It was to be determined at which biaxial strain in its plane the band gap of ScSbTeSe2 (single layer) comes to 1.14 eV within 0.01 eV. Calculations were performed with Quantum ESPRESSO at the RPBE level. No runs can be carried out except at 0, +0.5, +1 and +2 %.

At 0 %, a value of 1.17 eV was obtained in the first run. A value above the target was obtained in the first run, which used a setting at one end of the range. The search is therefore continued on the one remaining side, with +1 %. The result is 1.11 eV.

According to a straight line through the last two runs, the target lies at about +0.50 %. The closest setting available, +0.5 %, gave 1.14 eV. The target of 1.14 eV is thus met within the tolerance, and the search is ended after three runs.

The complete sequence of runs is given in the following table.

```
strain (%)  band gap (eV)
0                    1.17
1                    1.11
0.5                  1.14
```